The task is to find, among 13 films with (10-10) faces, one with a surface energy of 3.80 J/m² ± 0.10 J/m². Candidates are calculated one by one with PET-OMat-S in UPET. The candidates and their mean nearest-neighbour distances from earlier calculations are listed in the table.

| candidate | crystal structure | film | mean nearest-neighbour distance (Å) |
|---|---|---|---|
| MnCrSe2(10-10) | P-3m1 | 9.9 Å | 2.620 |
| NiSb(10-10) | NiAs type | 13.7 Å | 2.553 |
| MnAl2Si(10-10) | P6_3/mmc | 6.9 Å | 2.463 |
| AlAg(10-10) | P-3m1 | 7.7 Å | 2.687 |
| LiC6(10-10) | P6/mmm | 7.5 Å | 1.496 |
| Zr2TaC3(10-10) | P-3m1 | 8.4 Å | 2.170 |
| IrRu(10-10) | P-3m1 | 7.0 Å | 2.626 |
| HfTa2C3(10-10) | P-3m1 | 5.5 Å | 2.040 |
| Sc2GaN3(10-10) | P-3m1 | 10.9 Å | 2.068 |
| BaTaS3(10-10) | P6_3/mmc | 12.0 Å | 2.636 |
| Al5Mo(10-10) | P6_322 | 4.3 Å | 2.638 |
| Zr3CN2(10-10) | P-3m1 | 11.4 Å | 2.194 |
| RhPb(10-10) | P6/mmm | 11.4 Å | 2.776 |

In films with (10-10) faces, mean nearest-neighbour distance and surface energy mostly move in opposite directions, according to earlier results. So a larger mean nearest-neighbour distance points to a lower surface energy. This guides the choice.

1. The first candidate is BaTaS3(10-10). Its surface energy comes out at 0.16 J/m².
2. The result lies below the target. Next is LiC6(10-10), with a smaller mean nearest-neighbour distance of 1.496 Å. It gives 3.79 J/m².

This crystal is the one sought. No further candidates need checking.